The aim is to find which of 11 crystals of space group I-42d has a band gap of 1.526 eV, within 0.100 eV. The band gap is calculated with PBEsol in VASP, one candidate at a time.

Previous calculations supply the formation energy of all candidates, as shown in the table below.

| candidate | formation energy (eV/atom) |
|---|---|
| GaAlAs2 | -0.37 |
| CaSiN2 | -1.39 |
| HfSi2N4 | -1.32 |
| TlCuTe2 | -0.08 |
| GaAlP2 | -0.49 |
| GaAlN2 | -1.06 |
| LiBS2 | -0.85 |
| Al2CS | -0.57 |
| ZnSnAs2 | -0.15 |
| Al2AsP | -0.50 |
| AlAuS2 | -0.60 |

The search is guided by a trend seen in earlier results for crystals of space group I-42d, where a higher formation energy mostly comes with a smaller band gap.

For CaSiN2, the first candidate, the result is 3.964 eV. To bring the value down toward the target, we move to a higher formation energy with Al2CS, whose formation energy is -0.57 eV/atom. Its result is 1.556 eV. After two runs, the target is reached: Al2CS gives 1.556 eV, close enough to 1.526 eV.